Question: at which strain along [0001] under uniaxial stress does the minimum direct gap of YGe2SbTe5 (P3m1) reach 0.63 eV, within 0.01 eV? The answer is obtained from rev-vdW-DF2 calculations in Quantum ESPRESSO. Calculations are available only at 0, +0.8, +1.6 and +2.4 %.

Starting at 0 %, the value obtained is 0.51 eV. The value from the first run, taken at the outermost setting, was too low. This left one side of the range open, and +0.8 % was tried next, with the result 0.55 eV. A straight line through the last two results puts the target near +2.40 %. At +2.4 %, the nearest setting available, the value is 0.63 eV. This is within the tolerance of the target, and the search ends.